A search of crystals of space group Cmmm for a specified bulk modulus

From 14 crystals of space group Cmmm, a crystal is to be identified whose bulk modulus is 159.5 GPa, within 7.0 GPa. The bulk modulus is obtained one candidate at a time from SevenNet-l3i5 calculations in SevenNet. Earlier calculations give the following values of volume per atom for the candidates.

```
candidate   volume per atom (Å³)
VGaO4                     10.291
ZrSiO4                    10.657
TaRuO4                    11.419
Sc2AlInN4                 11.148
TaBiN2Cl2                 18.844
InBiF4                    21.738
LiInO2                    13.881
TiTeO4                    12.388
HfSiO4                    10.339
HfGeO4                    11.227
TiSiO4                     9.334
LaLuMgGe2                 23.673
Ba2SrNb3O9                14.128
Ta3NbC4                   11.298
```

The choice is guided by earlier results for crystals of space group Cmmm: where the volume per atom is larger, the bulk modulus mostly takes a smaller value.

The first candidate is Sc2AlInN4, whose bulk modulus comes out as 199.0 GPa. As the value exceeds the target, the next candidate should have a larger volume per atom. This is LiInO2, at 13.881 Å³, which gives 69.6 GPa. The last two results, joined by a straight line, point to a volume per atom of about 11.982 Å³. The nearest candidate left is TiTeO4 (12.388 Å³), which gives 158.7 GPa. This lies within the tolerance, and the crystal is accordingly the one sought.